We ask at which biaxial strain in the (0001) plane the density of Ti4AlN3 (P6_3/mmc) reaches 4.924 g/cm³, within 0.010 g/cm³, and answer this with PET-MAD-S 1.6 calculations in UPET. Calculations are available only at the following settings: -2, -1, 0, +1 and +2 %.

The search opens with a run at 0 %, which gives 4.787 g/cm³.

The current value is too low, and the physics offers a clear guide here: stretching a crystal usually lowers its density. Following this, the search turns to -2 %, where the value is 4.923 g/cm³. This meets the target of 4.924 g/cm³ within the tolerance, which concludes the search after two runs.